Finding the share of Ti replaced by Zr that gives HfTi3NbN5 (Imm2) the wanted mean nearest-neighbour distance

Question for this entry: at which share of Ti replaced by Zr does the mean nearest-neighbour distance of HfTi3NbN5 (Imm2) come to 2.1471 Å (within 0.0050 Å)? I answer it with r2SCAN runs in VASP. I can only run the calculations at 0, 33.3, 66.7 and 100 %.

The first run, at 66.7 %, gives 2.2030 Å. That is too high, and one run does not tell me which way to go, so I made a second run at 100 %. It gives 2.2464 Å. The last two runs, joined by a straight line, point to about 24 %. The closest I can take is 33.3 %, which gives 2.1778 Å. The linear estimate from the last two runs is about 3 %. I used 0 %, the closest setting, and got 2.1446 Å. This is within tolerance, so the search ends after four runs.

I list every run so far below, in the order in which it was made.

```
share replaced (%)  mean nearest-neighbour distance (Å)
66.7                                             2.2030
100                                              2.2464
33.3                                             2.1778
0                                                2.1446
```